This part of the work searches over pressure for Rh3Mo2 (P-3m1) until its volume per atom matches 14.64 Å³ to within 0.05 Å³, using CHGNet 0.3.0 calculations in the chgnet package. For now, the set of settings we can run is limited to 0, 5, 10, 15 and 20 GPa.

The first run, at 0 GPa, gives 14.97 Å³. Our current value is too high, and pressure lowers the volume per atom. That tells us which side to search, so the next setting was 10 GPa, giving 14.42 Å³. Drawing a straight line through the last two results puts the target near 6.0 GPa. We ran the closest available setting, 5 GPa, and got 14.66 Å³. That is within the tolerance, so the search ends here after three runs.